Which of the crystals of space group P3m1 has the wanted Fermi velocity

The question is which of these 12 crystals of space group P3m1 has a Fermi velocity of 1.818 ×10⁵ m/s, within 0.100 ×10⁵ m/s. The Fermi velocity is calculated with LDA in CP2K 2026.2, one candidate at a time. The crystal structures were relaxed with PBEsol beforehand, and these calculations use those geometries. The mean atomic mass is already known for every candidate and is listed below.

| candidate | mean atomic mass (u) |
|---|---|
| TiAlN2 | 25.7 |
| CuAg | 85.7 |
| CrCoAsP | 54.2 |
| MnNiSbI | 90.6 |
| MnCoNi | 57.5 |
| MnCrAsP | 53.2 |
| CrFeAsP | 53.4 |
| CoNiSbI | 91.6 |
| CoCu2Ag | 73.5 |
| ZrCrCN | 42.3 |
| MnSiSb2 | 81.6 |
| CrMoCN | 43.5 |

The choice follows a trend seen in earlier results for crystals of space group P3m1: those with a higher mean atomic mass mostly have a higher Fermi velocity as well. The first candidate is CuAg, with a Fermi velocity of 11.383 ×10⁵ m/s. That is too high, so the next pick has a lower mean atomic mass: TiAlN2, with 25.7 u. It gives 1.848 ×10⁵ m/s. This is close enough to 1.818 ×10⁵ m/s, and the search ends here after two runs.